## Biaxial strain in the (0001) plane required for a target strain normal to the plane in MoSe2 (P6_3/mmc)

This memo describes a search for the biaxial strain in the (0001) plane at which MoSe2 (P6_3/mmc) has a strain normal to the plane of 0.4 %, within 0.1 %. Each run is a calculation with PBE+D3(BJ) in GPAW. The available settings are limited to -2, -1, +1 and +2 %, and no runs are possible between or beyond them.

The first run, at -2 %, gives 0.8 %. The value so far is too high. Since a crystal that is stretched in a plane usually gets thinner across it, the next run moves to +1 %, which gives -0.4 %.

The straight line through the last two points crosses the target at about -1.0 %. Running at -1 %, the closest available setting, gives 0.4 %. That is within the accepted range of the target, so the search finishes here.